Screening crystals of four elements for a target net spin moment per atom

Goal: among 9 crystals of four elements, find one with a net spin moment per atom of 1.88 μB within 0.03 μB. The net spin moment per atom is computed with SCAN in GPAW 26.7.0 for one candidate after another. I did not relax the structures in this step. They had been relaxed with PBE beforehand.

Earlier calculations give the density of states near the Fermi level for each candidate, as follows.

```
candidate,structure,DOS within 0.2 eV of the Fermi level (states/eV per atom)
Mn2GaAg4Sn,R-3m,0.278
Mn2GaAg4Pb,R-3m,0.284
VFeCoGe,F-43m,0.269
VFeIrGe,F-43m,0.321
Al3CoNiIr,P3m1,0.279
Li2HfCoP2,P-4m2,0.241
Mn3GaFe3Bi,P-6m2,0.673
Mn2GaAg4Si,R-3m,0.273
YFe2ReSi2,Cmmm,0.557
```

Earlier results for crystals of four elements show that those with a higher density of states near the Fermi level mostly have a larger net spin moment per atom. I used this to guide the choice.

For VFeCoGe, the first candidate, I get 0.50 μB. Since the result is below the target, I picked a crystal with a higher density of states near the Fermi level: Mn3GaFe3Bi, at 0.673 states/eV per atom. It gives 1.88 μB. That matches the target of 1.88 μB, and the search ends after two runs.